## Selection of crystals that contain titanium by maximum zone-centre phonon frequency without LO shift

To find which of 10 crystals that contain titanium came to a maximum zone-centre phonon frequency without LO shift of 334 cm⁻¹, within 20 cm⁻¹, candidates were calculated singly in tblite with GFN1-xTB.

Earlier calculations had given the volume per atom for each candidate, listed in the table below.

```
candidate  structure  volume per atom (Å³)
Ti2N        I4_1/amd                12.232
HfTi3CN3        P4mm                 9.701
Ti3SeS2        P-6m2                16.472
Ti3V2CN4        R-3m                 8.465
TiC           P6_3mc                10.602
TiSi4C5        I-4m2                11.300
Ti2N       CdI2 type                12.099
HfTi4N5         R-3m                 9.369
TiIn3N4        Pm-3m                12.016
Ti4CN3          Pmmm                 9.368
```

The search was guided by a trend seen earlier for crystals that contain titanium: where the volume per atom was larger, the maximum zone-centre phonon frequency without LO shift was mostly lower.

1. Ti3V2CN4 was calculated first. Its maximum zone-centre phonon frequency without LO shift was 514 cm⁻¹.
2. To bring the value down, TiC was calculated next, its volume per atom being 10.602 Å³ and thus larger. The result was 785 cm⁻¹.
3. The result for TiC moved away from the target, against the rule of thumb, so the volume per atom was not all that counted. Since the value exceeded the target, the next candidate was Ti3SeS2, with a larger volume per atom of 16.472 Å³. Its result was 276 cm⁻¹.
4. The value lay below the target, so Ti2N (CdI2 type), with a smaller volume per atom (12.099 Å³), followed. It gave 364 cm⁻¹.
5. A candidate with a larger volume per atom was needed because the result was too high. Ti2N (I4_1/amd), with 12.232 Å³, gave 326 cm⁻¹.

The crystal therefore met the requirement, and the search stopped here.